The question is which thickness of a film with (110) faces brings the density of states near the Fermi level of TiRu (CsCl type) to 0.709 states/eV per atom, within 0.003 states/eV per atom. Calculations with PBEsol in GPAW answer it. Structures: relaxed with LDA prior to these calculations. The available settings are limited to 6.4, 8.6, 10.7 and 12.8 Å.

The first run, at 6.4 Å, gives 0.715 states/eV per atom. Run one sat at the edge of the available settings and came out too high. With one side left to search, 8.6 Å is next. Result: 0.708 states/eV per atom. This is within tolerance. The search ends.